The task is to find the pressure at which AlGa3O6 (Cm) has a mean nearest-neighbour distance of 1.847 Å, within 0.002 Å, using PBEsol in VASP. The choice is limited to 0, 3, 6, 9 and 12 GPa, since runs are possible only there.

A first run at 0 GPa yields 1.857 Å. The value so far is too high. Since pressure usually brings the atoms closer together, the next setting is 6 GPa, which gives 1.840 Å. The last two runs, joined by a straight line, point to about 3.5 GPa. At 3 GPa, the nearest available setting, the value is 1.848 Å. The result is within the tolerance, and no further run is needed.